The aim is to find which of 10 cadmium-doped crystals that contain sulfur has a gap between filled and empty levels of 3.25 eV to within 0.10 eV. Candidates are taken one at a time and calculated with HSE06 in the unnamed code.

Earlier calculations provide the distance to the site's neighbours of every candidate, as summarized in the following table.

```
candidate   crystal structure                      defect  mean distance to neighbours (Å)
Ga2S3                    P6_1  Cd-doped, cell of 30 atoms                             2.54
ZnAg2SiS4                  Pc  Cd-doped, cell of 32 atoms                             2.52
Mg2ZnSe2S              Cmc2_1  Cd-doped, cell of 48 atoms                             2.58
Cu2SiS3                Cmc2_1  Cd-doped, cell of 36 atoms                             2.53
ZnGa2S4                 P-42m  Cd-doped, cell of 28 atoms                             2.51
ZnS                    P6_3mc  Cd-doped, cell of 48 atoms                             2.49
Cu2HgGeS4              Pmn2_1  Cd-doped, cell of 32 atoms                             2.55
In2Ag2Se3S                 C2  Cd-doped, cell of 32 atoms                             2.62
Sc2S3                    Fddd  Cd-doped, cell of 40 atoms                             2.69
MgHgS2                     Cm  Cd-doped, cell of 32 atoms                             2.54
```

In cadmium-doped crystals that contain sulfur, as earlier results show, the gap between filled and empty levels mostly decreases as the distance to the site's neighbours becomes larger. This served as our guide in the search.

Our first candidate, Cd-doped In2Ag2Se3S, gives a gap between filled and empty levels of 0.00 eV. Too low, so we move to a smaller distance to the site's neighbours. The candidate Cd-doped ZnS has 2.49 Å and gives 3.22 eV. This is within the tolerance of the target value, so this crystal is the one we wanted and no further candidates need to be checked.